Among 11 crystals of space group Pmn2_1, we want one with a formation energy of −2.179 eV/atom, accepting a deviation of up to 0.030 eV/atom. The candidates are run one by one with LDA in CP2K 2026.2.

For each candidate, the volume per atom is known from previous calculations, as listed below.

| candidate | volume per atom (Å³) |
|---|---|
| Ga2NCl | 16.79 |
| Al2AsP | 21.12 |
| In2AsP | 26.24 |
| Ga2AsP | 20.91 |
| InAlSb2 | 30.86 |
| MgZnO2 | 11.64 |
| Al3AsP2 | 20.74 |
| Zr2SiAs | 17.50 |
| In2PBr | 28.11 |
| FeTeSe | 18.07 |
| Ga2PN | 15.04 |

For crystals of space group Pmn2_1, previous results suggest that the volume per atom and the formation energy tend to rise together: a larger volume per atom mostly means a higher formation energy. The search makes use of this.

1. A first run for InAlSb2 yields −0.134 eV/atom.
2. The target lies lower, so we went to a crystal with a smaller volume per atom: MgZnO2, at 11.64 Å³, which gives −2.174 eV/atom.

The result lies close enough to −2.179 eV/atom, which makes this crystal the one we wanted. The search ended after two runs.